Using RPBE in VASP, we calculate the density of states near the Fermi level of 9 crystals of space group Cmmm one at a time until we find one at 0.58 states/eV per atom, within 0.02 states/eV per atom. Previous calculations supply the mean nearest-neighbour distance of each candidate. They are summarised in the following table.

```
candidate	mean nearest-neighbour distance (Å)
TaAg	2.782
TiWO4	2.006
VWO4	1.984
AgW	2.722
WMoO4	1.992
AgRe	2.722
TiSi	2.656
AlMo	2.715
ZrHf	3.126
```

For crystals of space group Cmmm, previous results suggest that the mean nearest-neighbour distance and the density of states near the Fermi level tend to rise together: a larger mean nearest-neighbour distance mostly means a higher density of states near the Fermi level. The search makes use of this. Our first calculation was for AgW. Its density of states near the Fermi level is 0.70 states/eV per atom. The target lies lower, so we went to a crystal with a smaller mean nearest-neighbour distance: TiSi, at 2.656 Å, which gives 0.59 states/eV per atom. The result lies close enough to 0.58 states/eV per atom, which makes this crystal the one we wanted. The search ended after two runs.